The target is a Debye temperature of 235 K ± 9 K. Among 12 crystals that contain copper, candidates are calculated one by one using MACE-MPA-0 (MACE). Prior values of mean atomic mass for every candidate are given in the table below.

```
candidate    structure  mean atomic mass (u)
SmYCuO4           I4mm                 52.40
Cu2PdPtO4         P2/m                 61.57
Cu2AgSn           Pmm2                 88.42
MgCu2SiSe3S         Cm                 56.06
Al6CuRu2          C2/m                 47.51
Al3CoCu           P3m1                 40.69
Sr2CuS2O          Immm                 53.15
CuRh2Te4        spinel                111.40
AlCo6Cu         P4/mmm                 55.52
Co2CuRu          P-6m2                 70.62
Ni3CuSn2         P-6m2                 79.51
AlInCu2O4         C2/m                 41.61
```

Candidates are ordered using a trend found earlier for crystals that contain copper, in which a higher mean atomic mass mostly goes with a lower Debye temperature. Initial candidate: Co2CuRu, with 435 K. Since the result is too high, the next candidate has a higher mean atomic mass. CuRh2Te4, with 111.40 u, gives 197 K. The result is too low. Next is a crystal with a lower mean atomic mass: Cu2AgSn, with 88.42 u. It gives 220 K. From a linear fit to the last two results, the target corresponds to a mean atomic mass near 73.43 u. Ni3CuSn2, at 79.51 u, is calculated next: 233 K. This crystal meets the criterion. The search ends after four runs.